You want to know what biaxial strain in the (001) plane brings the density of CrMo7N8 (Cm) to 8.87 g/cm³, give or take 0.01 g/cm³. I find out with PET-OMat-S in UPET. I can run the calculations at -1.5, -1, -0.5 and 0 % and at no other settings.

Starting at 0 %, I get a value of 8.76 g/cm³. The value so far is too low. Since stretching a crystal usually lowers its density, I move to −0.5 %, which gives 8.81 g/cm³. A straight line through the last two results points to about −1.10 %. I run −1 %, the closest setting available, and it gives 8.87 g/cm³. This meets the target 8.87 g/cm³ within the tolerance, so no further runs are needed.